Which of the crystals of space group P6_3mc has the desired elastic constant C33?

Calculations with PET-MAD-S 1.6 in UPET are used to identify which of 9 crystals of space group P6_3mc reaches an elastic constant C33 of 75.4 GPa, within 10.0 GPa. The candidates are treated one at a time.

The following table gives the mean nearest-neighbour distance for every candidate, taken from earlier calculations.

| candidate | mean nearest-neighbour distance (Å) |
|---|---|
| TiNbAlC | 2.313 |
| CsSnAs | 3.023 |
| Hg2SeS | 2.601 |
| HgZnTe2 | 2.696 |
| Ti2WSiC2 | 2.201 |
| NaSnN | 2.292 |
| K6HgTe4 | 3.222 |
| SiGe | 2.395 |
| TiSi2C3 | 1.905 |

Among crystals of space group P6_3mc, previous calculations indicate that a larger mean nearest-neighbour distance usually goes with a lower elastic constant C33. This trend informs which candidate to examine next. Beginning with CsSnAs, the elastic constant C33 is found to be 44.5 GPa. The last result lies below the target, which points to a crystal with a smaller mean nearest-neighbour distance. HgZnTe2, at 2.696 Å, produces 82.8 GPa. That matches the target of 75.4 GPa, so this crystal is the one being looked for.